**Dependence of the minimum direct gap of LiH3CO3 (Pna2_1) on the pressure**

To determine the pressure at which LiH3CO3 (Pna2_1) attains a minimum direct gap of 7.15 eV, within 0.01 eV, a series of HSE06@PBE calculations was carried out in GPAW. The underlying structures are those obtained from an earlier relaxation with r2SCAN+D3(BJ). Only the settings 0, 1, 2 and 4 GPa can be examined, as the runs are restricted to these values.

The first calculation, at 0 GPa, gives 7.35 eV.
With the first run placed at one end of the range of settings and its result too high, the remaining candidates all lay on one side, and the following run, at 2 GPa, gave 7.26 eV.
Drawing a straight line through the last two points suggests a setting of about 4.4 GPa. The calculation at 4 GPa, the nearest possible value, gives 7.14 eV.
That result falls within the tolerance, which brought the search to an end.